Target: a volume per atom of 14.037 Å³ for CuAg (P3m1), within 0.010 Å³. I vary the biaxial strain in the (11-20) plane and calculate with PBEsol, using GPAW. My choice is limited to -2.25, -1.5, -0.75 and 0 %.

I start at -1.5 %. It gives 14.099 Å³. The value so far is too high. Since stretching a crystal usually gives it more volume, I moved to -2.25 %, which gave 14.037 Å³. This is close enough to 14.037 Å³. The search ends after two runs.